## Matching a target uniaxial stress in ZrTiN (Cmmm) by varying the strain along [010] under uniaxial stress

The uniaxial stress of ZrTiN (Cmmm) is to be brought to 2.97 GPa, within 0.60 GPa. The required strain along [010] under uniaxial stress is found by runs with PBE, done in Quantum ESPRESSO. Available settings: -2, -1, +1 and +2 %. No other settings can be run.

First, +2 % is tried. It gives 5.85 GPa. -1 % is chosen next. The reason is that the current value is too high and more stretching needs more tensile stress. The run at -1 % gives -3.34 GPa. From a linear estimate, the target is expected near +1.1 %. So +1 % is used, as the closest setting. The result is 3.06 GPa. This is within the tolerance, and the search ends.